The question was which of 12 crystals of space group P2/m that contain chlorine reaches a formation energy of −0.511 eV/atom within 0.050 eV/atom, and we answered it by calculating one candidate at a time with PBEsol in GPAW 26.7.0. The mean atomic mass, already known for every candidate, is listed below.

| candidate | mean atomic mass (u) |
|---|---|
| NbAlP2Cl2 | 42.12 |
| SnPbPCl | 98.08 |
| Na3Li3I2Cl4 | 40.45 |
| Sn2Pb2P2BrCl | 103.64 |
| CsRbSnPbCl6 | 75.70 |
| NbVAs2Cl2 | 60.77 |
| TaAlP2Cl2 | 56.80 |
| TiNbAs2Cl2 | 60.25 |
| MnGaSe2Cl | 63.61 |
| VCuCl2F | 40.88 |
| NbCrAs2Cl2 | 60.94 |
| NaMgHCl2 | 23.84 |

In earlier results for crystals of space group P2/m that contain chlorine, the formation energy was mostly higher where the mean atomic mass was higher. The search uses this as a guide.

1. The first candidate is NbVAs2Cl2, whose formation energy comes out as −0.645 eV/atom.
2. Since the result is too low, we chose MnGaSe2Cl, whose mean atomic mass is higher at 63.61 u, and obtained −0.345 eV/atom.
3. Too high, so a lower mean atomic mass was needed next. NbCrAs2Cl2, with a mean atomic mass of 60.94 u, yields −0.474 eV/atom.

That is close enough to the target, −0.511 eV/atom, and the search ends with this crystal after three runs.